The task was to find the biaxial strain in the (0001) plane at which the density of La2MgIn9 (P-3m1) reached 7.17 g/cm³, within 0.03 g/cm³. This was answered with calculations using r2SCAN in the unnamed code. Runs could be carried out only at -3, -1.5, 0, +1.5 and +3 %.

A first run was made at -3 %. It gave 7.32 g/cm³. Because stretching a crystal usually lowers its density, a value that was too high pointed towards -1.5 %. The run at -1.5 % gave 7.16 g/cm³.

This was within the tolerance, and the search ended there. Interpolation between the runs placed the exact value of 7.17 g/cm³ at about -1.59 %.